We want to find the share of Zn replaced by Mg at which Zn2HgSe3 (Imm2) has a band gap of 1.17 eV, within 0.04 eV. The runs are done with PBEsol in VASP. Keep in mind that calculations are available only at 0, 25, 50, 75 and 100 %, so the answer has to be one of these settings.

A first run at 50 % gives 0.71 eV. Since the result lies below the target and a single run shows no trend, we add a run at 0 %. It gives 0.29 eV. We moved away from the target, so the next run is at 75 %, in the opposite direction. It gives 0.93 eV. The last step went the right way but not far enough, so we go further, to 100 %. This gives 1.16 eV. The result lies within the tolerance, and we are done.